### Search over biaxial strain in the (11-20) plane for a target density in InCuO2 (P6_3/mmc)

This search looks for the biaxial strain in the (11-20) plane at which InCuO2 (P6_3/mmc) has a density of 6.329 g/cm³, within 0.010 g/cm³. Each run uses PBEsol in VASP 6.6.1. Runs are available only at -1.6, -0.8, 0, +0.8 and +1.6 %.

The search starts at 0 %. The result is 6.380 g/cm³. So far the result is too high. Because stretching a crystal usually lowers its density, the search moved to +1.6 %. That run gave 6.281 g/cm³. From a straight line through the last two runs, the target lies at about +0.82 %. At +0.8 %, the nearest setting, the result is 6.332 g/cm³. The target is met at +0.8 %, with 6.332 g/cm³.

The following table gives every run from the text above. The rows follow the order of the runs.

| strain (%) | density (g/cm³) |
|---|---|
| 0 | 6.380 |
| 1.6 | 6.281 |
| 0.8 | 6.332 |